### Finding the strain along [1-100] under uniaxial stress that gives SiC (P3m1) a chosen density

For SiC (P3m1), the task is to find the strain along [1-100] under uniaxial stress at which the density equals 3.07 g/cm³ to within 0.01 g/cm³. The runs below are PBEsol calculations done in GPAW. The runs can only be made at the following settings: -2, -1, 0, +1 and +2 %.

The first run, at 0 %, gives 3.09 g/cm³. We know that stretching a crystal usually lowers its density. With the current value too high, this points to +1 % as the next setting, which gives 3.07 g/cm³. That is close enough to 3.07 g/cm³, and no further runs are needed.